Picking a crystal with a set bulk modulus from crystals that contain sulfur

The question is which of 12 crystals that contain sulfur has a bulk modulus of 148.00 GPa, within 4.00 GPa. The bulk modulus is calculated with PBEsol in VASP 6.6.1, one candidate at a time. Based on earlier calculations, the candidates have the following volume per atom:

| candidate | structure | volume per atom (Å³) |
|---|---|---|
| Zn2SeS | R-3m | 17.1 |
| CuS | wurtzite | 16.8 |
| TlBiS2 | R-3m | 26.1 |
| MgHg2SeS2 | I-4m2 | 25.5 |
| PdAsS | P2_13 | 17.3 |
| GaAsS4 | I-4 | 23.2 |
| RbScS2 | R-3m | 23.5 |
| Y2MgS4 | spinel | 24.1 |
| B2CS | R3m | 8.9 |
| Al3AsS3 | R3m | 19.0 |
| CaAl2S4 | I-4 | 22.0 |
| BaCa2S3 | P-3m1 | 25.5 |

The choice is guided by a trend seen in earlier results for crystals that contain sulfur: a larger volume per atom mostly goes with a lower bulk modulus.

1. A first run on Zn2SeS yields 90.65 GPa.
2. The value falls short, so the choice falls on B2CS, which has a smaller volume per atom of 8.9 Å³. It gives 149.11 GPa.

B2CS meets the target with 149.11 GPa, after two runs.